Dependence of the volume per atom of YTl (CsCl type) on the share of Tl replaced by Zn and search for a target value

Runs at different values of the share of Tl replaced by Zn were performed with PBEsol in VASP in order to bring the volume per atom of YTl (CsCl type) to 24.87 Å³, within 0.20 Å³. Only the settings 0, 33.3, 66.7 and 100 % could be sampled in the runs.

At 0 %, a value of 26.10 Å³ is obtained.

Since the value at the extreme setting used first was too high, the search was continued on the only remaining side, with 33.3 %. A value of 24.76 Å³ was obtained.

This is within the tolerance of the target, 24.87 Å³, and the search was ended after two runs.

An interpolation between the runs places the exact value of 24.87 Å³ at about 30.6 %.